**Finding a set maximum atomic spin moment among films with (110) faces**

Target: a maximum atomic spin moment of 4.021 μB, within 0.100 μB. Candidates: 15 films with (110) faces. Each is calculated in turn with PBEsol in GPAW.

The mean nearest-neighbour distance of each candidate is known from earlier calculations. The table lists them.

```
candidate       crystal structure                     film  mean nearest-neighbour distance (Å)
TiVSi4(110)                  F222                    6.0 Å                                 2.44
Mn2AuIr(110)               P4/mmm                    5.9 Å                                 2.63
FeCoPd(110)                  I4mm                    7.8 Å                                 2.41
MnAlAu2(110)              Heusler                    4.4 Å                                 2.69
MnAlFe2(110)              Heusler                    4.0 Å                                 2.31
CoCu3(110)                   Pmmm                    8.1 Å                                 2.43
Hf2Fe3Co5(110)                  –  10 Å, Hf at the surface                                 2.40
CoWSi(110)                      –    8 Å, W at the surface                                 2.31
AlFeCo2(110)              Heusler                    6.0 Å                                 2.40
Fe5Ru2(110)                     –  14 Å, Ru at the surface                                 2.42
FeRh(110)                       –  10 Å, Fe at the surface                                 2.54
CoAg(110)                  P4/nmm                    5.8 Å                                 2.48
Al2CoCu(110)               P4/mmm                    8.1 Å                                 2.44
V2MnCo(110)                P4/mmm                    6.1 Å                                 2.39
CoPt(110)                  P4/mmm                    5.6 Å                                 2.59
```

Trend for films with (110) faces: larger mean nearest-neighbour distance, mostly larger maximum atomic spin moment. Used to guide the search.

1. Starting with FeCoPd(110) gives a maximum atomic spin moment of 2.927 μB.
2. The result is below the target. FeRh(110) has a larger mean nearest-neighbour distance (2.54 Å) and is tried next. It gives 3.145 μB.
3. Below the target. A larger mean nearest-neighbour distance is needed, so Mn2AuIr(110) comes next, with 2.63 Å. Its result is 3.787 μB.
4. By a straight line through the two latest results, the target lies near a mean nearest-neighbour distance of 2.66 Å. MnAlAu2(110) is closest among the rest, at 2.69 Å, and gives 3.952 μB.

This is the crystal searched for. The search ends.